Here 11 crystals that contain gallium are searched for a maximum zone-centre phonon frequency without LO shift of 544.05 cm⁻¹, within 20.00 cm⁻¹, with one candidate at a time calculated by PBE in VASP.

The volume per atom of each candidate is known from earlier calculations and is listed below.

```
candidate    structure  volume per atom (Å³)
YGa3N4              Pm                 13.31
AlGa4As5           R3m                 23.73
LiSc2Ga2        P4/mbm                 19.46
Ga4SbAsP2           Pm                 23.79
BaLaGaO4          I4mm                 14.64
GaN           P6_3/mmc                 11.70
Ru3GaC           Pm-3m                 13.00
Ga2Co           P4/mmm                 14.52
Al2Ga2AsP3        Amm2                 21.52
GaAuTeSe        P4/mmm                 23.03
Al3GaSb2As2       Fmm2                 26.80
```

For crystals that contain gallium, earlier results indicate that the maximum zone-centre phonon frequency without LO shift is mostly lower where the volume per atom is larger. The search uses this as a guide.

1. To begin with, GaAuTeSe is calculated and yields 172.16 cm⁻¹.
2. Since the result is too low, the next candidate has a smaller volume per atom. This is GaN, at 11.70 Å³, and it gives 636.37 cm⁻¹.
3. A straight line through the last two results puts the target at a volume per atom of about 13.95 Å³. Of those left, Ga2Co comes nearest (14.52 Å³), and it gives 242.92 cm⁻¹.
4. Taking a straight line through the last two results, a volume per atom of about 12.36 Å³ should meet the target. This makes Ru3GaC, at 13.00 Å³, the next choice, and it gives 533.92 cm⁻¹.

Since this is within the tolerance of the target value, this crystal is the one that was looked for, found after four runs.